Pressure needed for a target minimum direct gap in ScInSi2O7 (C2)

At which pressure does the minimum direct gap of ScInSi2O7 (C2) reach 3.415 eV, within 0.010 eV? Calculations with PBEsol in CP2K answer this. The data set covers 0, 3, 6 and 12 GPa and no other settings.

The search begins at 6 GPa, with a result of 3.580 eV. Too high. A single run gives no direction, so we try 0 GPa. The result is 3.409 eV.

The result is within the tolerance, so no further run is needed. An interpolation between the runs gives exactly 3.415 eV at about 0.21 GPa.